The task is to find the share of Ca replaced by Sr that brings the bulk modulus of Ca2ZnN2 (I4/mmm) to 72.23 GPa, within 0.80 GPa. Each run is a PBEsol calculation in VASP 6.6.1. Only the settings 0, 25, 50, 75 and 100 % are open to us.

The first run, at 75 %, gives 74.76 GPa. This value is too high. One run does not show which way to go. So a second run is made at 100 %, and it gives 72.31 GPa. The result is close enough to 72.23 GPa. The search is complete after two runs.